Calculations with vdW-DF-cx in SIESTA were used to determine the biaxial strain in the (110) plane at which the mean nearest-neighbour distance of BaS (rock salt) reaches 3.1322 Å, within 0.0040 Å. No settings other than -2.4, -1.6, -0.8 and 0 % were considered in the calculations.

The first run, at 0 %, gives 3.1860 Å. The next run used -1.6 %, which gave 3.1349 Å. This setting was chosen on the side indicated by physics, since stretching a crystal usually moves its atoms apart and the preceding value was too high. This value lies within the tolerance, so the search was concluded after two runs.